Goal: an ionisation energy of 5.112 eV, within 0.030 eV, among 11 sheets that contain gallium. Candidates are run singly with PBE+D3(BJ) in CP2K. For each candidate, the band gap is available from earlier calculations. The values are as follows.

```
candidate	form	band gap (eV)
Ga3TeSe2	2 layers	1.23
Ga2SeS	2 layers	1.72
Ga4TeSe2S	2 layers	1.34
GaSe	4 layers	1.10
LiGaCl4	single layer	3.28
GaP	single layer	1.16
Ga8Se7S	single layer	2.04
GaInTeSe	2 layers	0.88
Ga2Te2ICl	2 layers	1.60
GaTe	4 layers	0.48
GaS	2 layers	2.07
```

The choice is guided by earlier results for sheets that contain gallium: where the band gap is larger, the ionisation energy is mostly higher as well.

First run: LiGaCl4, giving 7.854 eV. The result is above target. Next is GaP, with a smaller band gap of 1.16 eV, giving 5.307 eV. The last two results, joined by a straight line, point to a band gap of about 1.00 eV. Next is GaSe (1.10 eV): 5.120 eV. This is close enough to 5.112 eV. The crystal sought has been found after three runs.